Here we search among crystals. There are 13 crystals that contain fluorine to choose from. We want an effective hole mass of 2.789 mₑ (within 0.100 mₑ). Each calculation uses GPAW with LDA and covers one candidate. Each candidate's band gap is known from earlier calculations. The table lists them.

| candidate | band gap (eV) |
|---|---|
| Li4ClF3 (Pm-3m) | 7.52 |
| Li2HF (C2/m) | 4.79 |
| Li3HF2 (C2/c) | 6.10 |
| BaCuSeF (P4/nmm) | 1.29 |
| LiHF2 (R-3m) | 8.12 |
| BaAgTeF (P4/nmm) | 1.53 |
| CsPbBr2F (P4/mmm) | 1.40 |
| Cs2TiF6 (P-3m1) | 5.09 |
| SnF4 (I4/mmm) | 3.47 |
| Cs2AgBiF6 (Fm-3m) | 2.35 |
| CsGaF4 (I-4m2) | 5.68 |
| Cs2TlBiF6 (Fm-3m) | 2.29 |
| BaCuSF (P4/nmm) | 1.44 |

For crystals that contain fluorine, past results show a trend. When the band gap is larger, the effective hole mass is mostly larger as well. We let this guide the search. We start with Cs2AgBiF6. The result is 0.725 mₑ. Since the value is too low, a crystal with a larger band gap is chosen next. This is CsGaF4, with 5.68 eV, and it gives 4.858 mₑ. A linear estimate gives a band gap of about 4.01 eV. We choose SnF4, whose band gap of 3.47 eV is the closest remaining. The calculation gives 2.824 mₑ. This crystal meets the target, 2.789 mₑ, and we stop after three runs.